Searching among crystals of three elements for a target band gap

Calculations with HSE06 in VASP are used to identify which of 9 crystals of three elements has a band gap of 2.0 eV, to within 0.2 eV. They are done one candidate at a time. Structural relaxation was carried out beforehand, with r2SCAN.

The candidates and their known mean atomic mass are as follows.

\begin{tabular}{lr}
\hline
candidate & mean atomic mass (u) \\
\hline
LuScS3 (Pnma) & 63.22 \\
Sc3InN4 (Pmmm) & 38.21 \\
Y2Ge2O7 (C2/c) & 39.55 \\
Cd2TeS (P4/mmm) & 96.12 \\
TiC3O8 (C2) & 17.66 \\
ScPdSb (half-Heusler) & 91.05 \\
HgPbTe2 (P4/mmm) & 165.75 \\
Al4AsP3 (Amm2) & 34.47 \\
Zn3CdO4 (Pm-3m) & 46.57 \\
\hline
\end{tabular}

Earlier results for crystals of three elements show that those with a higher mean atomic mass mostly have a smaller band gap. This guides the choice of the next candidate.

We begin with Sc3InN4, which gives 1.6 eV. Since the value lies below the target, Al4AsP3 follows, with its lower mean atomic mass of 34.47 u. It yields 2.1 eV. The result falls within the tolerance, and the search among the crystals stops here after two runs.